What pressure gives Ca2ZnN2 (I4/mmm) the volume per atom we want?

We want the pressure at which Ca2ZnN2 (I4/mmm) has a volume per atom of 14.40 Å³, to within 0.20 Å³, and we find it with PBE calculations in VASP. The choice is limited to the settings that can actually be calculated, namely 0, 4, 8 and 16 GPa.

We start at 0 GPa and get 16.29 Å³. The value so far is too high. Since pressure lowers the volume per atom, the next setting to try is 8 GPa, which gives 14.98 Å³. That step went the right way but not far enough, so the next run is at 16 GPa, further on. It gives 14.07 Å³. No setting hits the target. The target of 14.40 Å³ lies between the results for 8 GPa and 16 GPa, two neighbouring settings, yet neither comes within the tolerance. The closest is 16 GPa, at 14.07 Å³. A straight line between the two results would reach the target at about 13.1 GPa.